We look for the pressure that gives LiGaAsCl (I2_12_12_1) a lattice parameter a of 5.8000 Å, within 0.0090 Å. Each run is a PBE calculation in the unnamed plane-wave code. Pick the setting from this list: 0, 1.5, 3 and 6 GPa. Other values cannot be run.

The first run is at 0 GPa. It gives 5.9525 Å.

So far the result is too high. We use a known fact here: pressure usually shortens the lattice parameters. This points to 3 GPa, which gives 5.8054 Å. This is close enough to 5.8000 Å. We stop after two runs.